### Tuning the mean nearest-neighbour distance of SnSbF (P-6m2) by pressure

To establish the pressure at which the mean nearest-neighbour distance of SnSbF (P-6m2) equaled 2.760 Å to within 0.004 Å, a series of PBE+D3(BJ) calculations was run in Quantum ESPRESSO. Only the settings 0, 2, 4 and 8 GPa were available for the calculations.

At 0 GPa, the initial run resulted in 2.795 Å. The value obtained so far was too high. Since pressure usually brings the atoms closer together, the search moved to 4 GPa, which gave 2.747 Å.

A straight line through the last two runs reached the target at about 2.9 GPa. The nearest available setting, 2 GPa, gave 2.769 Å. No setting satisfied the tolerance. The target of 2.760 Å fell between the results for 2 GPa and 4 GPa, which are neighbours among the available settings. 2 GPa gave the nearest value, 2.769 Å. A straight-line interpolation between the two results reached the target at about 2.8 GPa.